We look for the share of Se replaced by Te that gives ZnHgSeS (P3m1) a lattice parameter c of 6.8481 Å, within 0.0100 Å. Each run is a PBE calculation in GPAW 26.7.0. Only the settings 0, 25, 50, 75 and 100 % can be used for the runs.

Run 1 is at 50 %. We get 6.9021 Å. The result is above the target. To find the direction, we run at 0 %. This gives 6.8005 Å.

A linear estimate from the last two runs gives about 23 %. The nearest setting available is 25 %. There we get 6.8493 Å. This is within the tolerance, so the search ends.